### A target elastic constant C44 among crystals that contain boron

The question: which of 9 crystals that contain boron has an elastic constant C44 of 36.5 GPa, within 4.0 GPa? The elastic constant C44 is calculated with PET-OMAD-S in UPET 0.3.1, one candidate at a time. The formation energy of every candidate is known from earlier calculations. Here they are.

```
candidate           formation energy (eV/atom)
GaCu2BS4 (I-4)                         -0.5136
BP (wurtzite)                          -0.4279
AlB3As2P2 (R3m)                        -0.1368
GaBP2 (R3m)                            -0.1754
Cd3Sn3B2C2 (P-6m2)                      0.9335
AlB2 (P6/mmm)                          -0.0394
In4BSb4As (R-3m)                        0.2172
B4AsPN2 (P-42m)                        -0.1841
BSi2Sb (I-42d)                          0.1116
```

For crystals that contain boron, formation energy and elastic constant C44 tend to move in opposite directions. A higher formation energy mostly means a lower elastic constant C44. This trend steers the search.

The first candidate is Cd3Sn3B2C2. Its elastic constant C44 comes out as 25.0 GPa. Too low. The next choice is In4BSb4As, whose formation energy is lower, at 0.2172 eV/atom. Its result is 31.9 GPa. Drawing a straight line through the last two results gives about -0.2603 eV/atom for the formation energy. Of those left, B4AsPN2 (-0.1841 eV/atom) is nearest: 198.5 GPa. The linear estimate from the last two results is a formation energy of about 0.2061 eV/atom. Among the remaining candidates, BSi2Sb is nearest, with 0.1116 eV/atom. The result is 74.9 GPa. The search ends here without a match. From the results so far and the rule that guided the search, the wanted crystal should have a formation energy between 0.1116 eV/atom and 0.2172 eV/atom. None of the untried candidates has a formation energy in that range. The closest result was that of In4BSb4As, at 31.9 GPa.